The task is to find the pressure at which ZnGa4CdO8 (F-43m) has a minimum direct gap of 2.226 eV, within 0.010 eV. The runs use LDA in GPAW 26.7.0. Before these calculations, the structures were relaxed with PBEsol. The calculations can be done at 0, 2.5, 5, 7.5 and 10 GPa and at no other setting.

At 0 GPa, the first run gives 2.001 eV. A value that is too low at an end setting leaves one direction open. The search takes that direction. 2.5 GPa gives 2.080 eV.

A straight line through the last two runs reaches the target at about 7.1 GPa. The nearest available setting is 7.5 GPa. It gives 2.228 eV. The result is close enough to the target 2.226 eV. No further run is needed.